At which biaxial strain in the (001) plane does the volume per atom of Nb8As3P5 (Cm) reach 17.372 Å³, within 0.030 Å³? Calculations with PET-OMat-S in UPET answer this. At settings other than 0, +1, +2 and +3 %, no runs can be done.

The search begins at 0 %, with a result of 16.799 Å³. It is known that stretching a crystal usually gives it more volume. With the current value too low, that points to +1 %, and the run there gives 16.995 Å³. A straight line through the last two runs reaches the target at about +2.9 %. The nearest available setting, +3 %, gives 17.376 Å³. The target of 17.372 Å³ is met within the tolerance, and the search is complete after three runs.

Below, the runs appear in the sequence in which they were carried out.

```
strain (%)  volume per atom (Å³)
0                         16.799
1                         16.995
3                         17.376
```